Our aim was to tune the pressure until the Grüneisen parameter of Ta (bcc) came within 0.009 of 1.678. All runs were done in Quantum ESPRESSO with PBEsol. Only the settings 0, 4, 8, 12 and 16 GPa were possible for the runs.

We started at 0 GPa and got 1.792. The value from the first run, at the extreme setting, was too high. With only one direction left to go, we moved on to 4 GPa. This run gave 1.736. A straight line through the last two runs reaches the target at about 8.1 GPa. The nearest setting we can use is 8 GPa, and it gives 1.684. That is within the tolerance, so the search stops here.